Sought is the share of Sr replaced by Ba at which SrHg (CsCl type) has a mean nearest-neighbour distance of 3.460 Å, within 0.007 Å. Calculations with PBEsol in VASP 6.6.1 are used. Calculations can be carried out only at 0, 33.3, 66.7 and 100 %.

The first run, at 100 %, gives 3.539 Å. With the end of the range already tried and found too high, the remaining settings all lay on one side. Of these, 33.3 % was chosen next. It gave 3.401 Å. A linear estimate from the last two runs puts the target near 62 %. At 66.7 %, the closest setting available, 3.460 Å is obtained. Since the target is reached within the tolerance, the search is complete.